The task is to find, among 14 phosphorus-doped crystals that contain nitrogen, a crystal with a gap between filled and empty levels of 1.256 eV to within 0.100 eV. Each candidate is calculated in turn with PBE in VASP.

For each candidate, the distance to the site's neighbours has already been calculated, and these values are collected in the following table.

```
candidate    crystal structure                     defect  mean distance to neighbours (Å)
AlN                   wurtzite  P-doped, cell of 36 atoms                            2.212
NiN2O6                    Pa-3  P-doped, cell of 36 atoms                            1.486
InN                   wurtzite  P-doped, cell of 36 atoms                            2.461
Al4AsN3                  P-43m  P-doped, cell of 32 atoms                            2.388
YN                   rock salt  P-doped, cell of 32 atoms                            2.615
Ta3Al3N8                  R-3m  P-doped, cell of 28 atoms                            2.315
Al2Ga3InN6                  Cm  P-doped, cell of 24 atoms                            2.284
Ga2AsN                    P3m1  P-doped, cell of 32 atoms                            2.312
Ga5InN6                     R3  P-doped, cell of 24 atoms                            2.306
Na2LiC3N3O3                 Cm  P-doped, cell of 36 atoms                            1.605
In4AsN3                  P-43m  P-doped, cell of 32 atoms                            2.568
Al2GaN3                   P3m1  P-doped, cell of 48 atoms                            2.184
GaN                   wurtzite  P-doped, cell of 36 atoms                            2.228
TaNO                    P2_1/c  P-doped, cell of 24 atoms                            2.447
```

For phosphorus-doped crystals that contain nitrogen, earlier results indicate that the gap between filled and empty levels is mostly smaller where the distance to the site's neighbours is larger, and the search made use of this.

We begin with P-doped Na2LiC3N3O3, which gives 3.719 eV. The result is above the target, so P-doped Al2Ga3InN6, with a larger distance to the site's neighbours of 2.284 Å, is calculated next and gives 0.944 eV. From the last two results, a linear estimate suggests a distance to the site's neighbours of about 2.208 Å. Among the remaining crystals, P-doped AlN (2.212 Å) lies nearest and gives 3.049 eV. Since the result lies above the target, we turn to a crystal with a larger distance to the site's neighbours, namely P-doped GaN (2.228 Å), which yields 1.306 eV. Since this result lies within the tolerance, the crystal is the one sought, and no further candidates were needed.